### Search over biaxial strain in the (10-10) plane for a set minimum optical phonon frequency in MoP (WC type)

The target is a minimum optical phonon frequency of 405 cm⁻¹ for MoP (WC type), with a tolerance of 2 cm⁻¹. The setting varied is biaxial strain in the (10-10) plane. Each run is a PBE calculation in VASP 6.6.1. The settings that can be computed are -3, -2, -1 and 0 %.

At −3 %, the first result is 417 cm⁻¹. The first run sat at the edge of the available settings. It came out too high. Settings on only one side are left to try. The run with −1 % gives 402 cm⁻¹. Between −3 % and −1 % the value crosses the target. −2 % is chosen from that interval. The result there is 410 cm⁻¹. Between −2 % and −1 % there is no further setting. The target of 405 cm⁻¹ lies between their two results. Each misses it by more than the tolerance. The closer is −1 %, giving 402 cm⁻¹. A linear estimate places the target near −1.4 %.